**A search over the biaxial strain in the (001) plane for a desired density in TiPtSn (half-Heusler)**

For TiPtSn (half-Heusler), the biaxial strain in the (001) plane is to be found at which the density equals 10.03 g/cm³ within 0.03 g/cm³. To this end, a series of calculations is performed in VASP 6.6.1 with PBEsol. Runs were possible at -3, -1.5, 0, +1.5 and +3 % only, and the discussion below is confined to these settings.

Beginning at 0 %, the first run returns 10.31 g/cm³. At +1.5 %, the calculation gives 10.16 g/cm³. This setting was selected because the preceding value was too high and because stretching a crystal usually lowers its density. Linear estimation from the two latest runs suggests a setting of about +2.8 %. The nearest available choice, +3 %, is calculated next and yields 10.01 g/cm³. This lies within the tolerance, and the search therefore ends after three runs.